**Searching among single layers for a chosen electron affinity**

The aim is to find which of 10 single layers has an electron affinity of 3.99 eV, within 0.05 eV. The electron affinity is calculated with r2SCAN in GPAW, one candidate at a time. Before these calculations, all structures were relaxed with PBE. The band gap of each candidate is already known from earlier calculations and is listed in the table below.

```json
[
  {"candidate": "ZrHfSe2S2", "band gap (eV)": 0.86},
  {"candidate": "PtPbSe4", "band gap (eV)": 0.19},
  {"candidate": "ZrHf2TeS5", "band gap (eV)": 0.36},
  {"candidate": "CrI3", "band gap (eV)": 1.54},
  {"candidate": "Hf4Se5S3", "band gap (eV)": 1.04},
  {"candidate": "GeSnO2", "band gap (eV)": 2.68},
  {"candidate": "ZrHf2TeSe3S2", "band gap (eV)": 0.45},
  {"candidate": "VReMo2S8", "band gap (eV)": 1.41},
  {"candidate": "PbBi2Te4", "band gap (eV)": 1.32},
  {"candidate": "TiTeSe", "band gap (eV)": 0.46}
]
```

The search is guided by a trend seen in earlier results for single layers, where a larger band gap mostly comes with a smaller electron affinity.

The first candidate is TiTeSe, and its electron affinity comes out as 5.33 eV. As the result exceeds the target, we turn to a crystal with a larger band gap, namely CrI3 (1.54 eV), which yields 4.64 eV. A straight line through the last two results puts the target at a band gap of about 2.56 eV. Of the candidates left, GeSnO2 (2.68 eV) comes nearest, and it gave 3.07 eV. The search for a crystal with a target of 3.99 eV stops here without a result. Judging from the computed values and the guiding rule, such a crystal would need a band gap between 1.54 eV and 2.68 eV, and no candidate left to try lies in that interval. The nearest value came from CrI3, which reached 4.64 eV.